**Share of Ga replaced by Al needed for a chosen density in GaN (zinc blende)**

We looked for the share of Ga replaced by Al at which the density of GaN (zinc blende) comes to 5.45 g/cm³, allowing a tolerance of 0.10 g/cm³. Each run used r2SCAN in VASP. Calculations are available only at the following settings: 0, 25, 50, 75 and 100 %.

At 100 %, the starting point, the result is 3.27 g/cm³. The first run sat at one end of the available settings and its value came out too low. That leaves only the settings on one side, so the next run uses 75 %, which gives 4.03 g/cm³.

From the last two runs, a linear estimate places the target at about 28 %. At 25 %, the closest available setting, the result is 5.43 g/cm³. That is close enough to the target of 5.45 g/cm³, and the search ends.

The table below lists every run described above, in the order in which they were made.

| share replaced (%) | density (g/cm³) |
|---|---|
| 100 | 3.27 |
| 75 | 4.03 |
| 25 | 5.43 |